The search covers 10 crystals of space group Pmm2, with the goal of a Young's modulus of 64.8 GPa to within 7.0 GPa. Candidates are calculated one by one with PET-OMAD-S as implemented in UPET.

The following table summarizes the volume per atom of the candidates, as obtained in earlier calculations.

<table>
<tr><th>candidate</th><th>volume per atom (Å³)</th></tr>
<tr><td>Ti3VSi8</td><td>13.618</td></tr>
<tr><td>Cd7Pd</td><td>19.286</td></tr>
<tr><td>HfVSiGe</td><td>15.558</td></tr>
<tr><td>GaCu6Ge</td><td>12.095</td></tr>
<tr><td>Al2InAuP4</td><td>21.577</td></tr>
<tr><td>Al6Sb3AsP2</td><td>24.901</td></tr>
<tr><td>Ga3InSbP3</td><td>23.227</td></tr>
<tr><td>Ta5NbN6</td><td>10.640</td></tr>
<tr><td>NbReP2</td><td>14.495</td></tr>
<tr><td>Al4SbAs2N</td><td>20.070</td></tr>
</table>

The choice is guided by earlier results for crystals of space group Pmm2, in which a larger volume per atom was mostly accompanied by a lower Young's modulus.

The calculation for HfVSiGe, the first candidate, gives 117.9 GPa.

Since the result is above the target, a crystal with a larger volume per atom is chosen next. This is Cd7Pd, whose volume per atom is 19.286 Å³, and its result is 65.9 GPa.

Since this result is within the tolerance of the target value, the search among the candidates is complete.